Target transverse speed of sound for AlCo (CsCl type): search over the pressure

This section finds the pressure that gives AlCo (CsCl type) a transverse speed of sound of 4.368 km/s. The tolerance is 0.010 km/s. PBEsol calculations in Quantum ESPRESSO 7.5 are used. The choice of setting is limited to 0, 3, 6, 9 and 12 GPa.

The search begins at 0 GPa, which gives 4.337 km/s. The starting setting was at the edge of the range, and its value is too low. So the search can only move one way. Next is 3 GPa, with a result of 4.405 km/s. Between 0 GPa and 3 GPa there is no further setting to try. Their results enclose 4.368 km/s, yet neither is within the tolerance. The closer one is 0 GPa, at 4.337 km/s. A linear estimate places the target near 1.4 GPa.